# Screening of films that contain oxygen for a chosen electron affinity

This search looks through 12 films that contain oxygen for an electron affinity of 3.2 eV, within 0.1 eV. I ran PBE calculations in Quantum ESPRESSO for one candidate after another.

The band gap of each candidate is known from earlier calculations and is listed below.

| candidate | crystal structure | film | band gap (eV) |
|---|---|---|---|
| Y2ZrCdO6(001) | P2_1/c | 8.6 Å | 2.207 |
| TiO2(001) | P4_2/mnm | 4.5 Å | 1.375 |
| SiO2(0001) | P3_221 | 14.7 Å | 3.733 |
| TaInS2O2(100) | Cmmm | 6.8 Å | 0.813 |
| LaTaSi2O8(100) | I-4m2 | 10.4 Å | 2.945 |
| In2O3(0001) | R-3c | 12.3 Å | 1.223 |
| Cu2O(111) | Pn-3m | 10.0 Å | 0.508 |
| ScInO3(10-10) | P6_3/mmc | 9.0 Å | 1.447 |
| ScAl2GaO6(0001) | – | 9 Å, Sc at the surface | 2.417 |
| MgSiO3(10-11) | R-3 | 7.9 Å | 3.116 |
| LaYO3(010) | P2_1/m | 5.7 Å | 2.499 |
| Li3Zn2SbO6(010) | C2/m | 13.7 Å | 2.327 |

For films that contain oxygen, earlier results show that a larger band gap mostly goes with a smaller electron affinity, and I choose the next candidate on that basis.

1. My first calculation was for In2O3(0001). It gave 5.0 eV.
2. Since the value exceeds the target, I took ScAl2GaO6(0001), whose band gap is larger at 2.417 eV. The result was 1.3 eV.
3. The two latest results, joined by a straight line, point to a band gap of roughly 1.804 eV. I chose ScInO3(10-10), whose band gap of 1.447 eV is closest, and got 4.2 eV.
4. To bring the value down, I picked Y2ZrCdO6(001), with a larger band gap (2.207 eV), and got 3.2 eV.

This is the crystal the search was meant to find, and no further candidates need checking.